## Matching a wanted minimum direct gap within a set of crystals of space group I-4m2

We search 9 crystals of space group I-4m2 for a minimum direct gap of 1.134 eV, within 0.100 eV, running PBE in ABINIT for one candidate at a time. The geometries were taken from an earlier relaxation with PBEsol.

The mean atomic masses of all candidates are available beforehand and listed here:

| candidate | mean atomic mass (u) |
|---|---|
| AlGa2P3 | 43.23 |
| Si4SnC5 | 29.11 |
| Al3SbAs2 | 58.76 |
| Zn2HgTe3 | 119.02 |
| AlGa2Sb3 | 88.62 |
| Be5SeS4 | 25.23 |
| ZrHfC2O8 | 35.14 |
| Mg5SeS4 | 32.87 |
| AlGa2As3 | 65.20 |

Among crystals of space group I-4m2, a higher mean atomic mass has mostly gone with a smaller minimum direct gap in earlier results, and this guides which candidate we try.

The first candidate is AlGa2As3, with a minimum direct gap of 0.898 eV. Because the result is too low, AlGa2P3 is calculated next. Its mean atomic mass of 43.23 u is lower, and it yields 1.782 eV. A linear estimate based on the last two results gives a mean atomic mass of about 59.33 u. The closest remaining candidate, Al3SbAs2 with 58.76 u, gives 1.173 eV. The result is close enough to 1.134 eV, so we have found the crystal we were after.